Finding the pressure at which CoCu2Ag3 (P4mm) reaches a target lattice parameter a

To find the pressure that gives CoCu2Ag3 (P4mm) a lattice parameter a of 2.822 Å (within 0.002 Å), I ran a series of EAM calculations in LAMMPS 22 Jul 2025. Of all the settings one might want, only 0, 1.5, 3 and 4.5 GPa can actually be computed.

Starting at 0 GPa, the calculation gives 2.833 Å. So far the result is too high, and because pressure usually shortens the lattice parameters, the search moves to 3 GPa. That run gives 2.808 Å.

From a straight line through the two most recent results, the target should be at about 1.3 GPa. The run at 1.5 GPa, as close as possible to that, gives 2.821 Å. This result is close enough to 2.822 Å, and the search ends after three runs.